Effect of biaxial strain in the (0001) plane on the density of MoTeS (R3m)

The aim is to find the biaxial strain in the (0001) plane at which the density of MoTeS (R3m) reaches 6.846 g/cm³, within 0.020 g/cm³. This is determined by calculations with PET-MAD-S 1.6+D3(BJ) in UPET 0.3.1. No settings other than -2.4, -1.6, -0.8 and 0 % are accessible to calculation.

The initial run is made at 0 % and gives 6.733 g/cm³. At this stage the result was too low. It is known that stretching a crystal usually lowers its density. Accordingly, the search moved to −1.6 %, where the calculated value was 6.886 g/cm³.

The results at −1.6 % and 0 % bracket the target. The intermediate setting −0.8 % gives 6.803 g/cm³. For −1.6 % the result was 6.886 g/cm³, the closest obtained to the target of 6.846 g/cm³. It nevertheless lies outside the tolerance, as does the result for the other neighbouring setting, and no setting between −1.6 % and −0.8 % is available. Linear interpolation between them gives about −1.21 %.